Using PBE in SIESTA, we search for the biaxial strain in the (010) plane that brings the volume per atom of TiSiO4 (Cmmm) to 9.13 Å³, accepting any result within 0.02 Å³. The calculations can be done at -2.25, -1.5, -0.75 and 0 % and at no other settings.

A first run at 0 % yields 9.39 Å³. Our current value was too high. Physics helps here: stretching a crystal usually gives it more volume. That fixes the side of the next setting, -1.5 %, and the run there gave 9.14 Å³. That result falls inside the tolerance, and the search ends after two runs.